The density of states near the Fermi level of Nb (bcc) and the pressure needed to reach a given value

The question for Nb (bcc) is this: at which pressure does its density of states near the Fermi level come to 1.39 states/eV per atom, within 0.01 states/eV per atom? Calculations with PBE in FLEUR MaX-R8.1 will tell us. The crystal structures used here had been relaxed beforehand with PBEsol. In answering this, we are restricted to the settings at which a run can be made, namely 0, 5, 10, 15 and 20 GPa.

The first run, at 0 GPa, gives 1.48 states/eV per atom. The first run was made at one end of the range of settings, and its value came out too high. Only settings on one side of it are left to try, so we turn next to 10 GPa, which gives 1.39 states/eV per atom. This meets the target of 1.39 states/eV per atom within the tolerance, which brings the search to an end.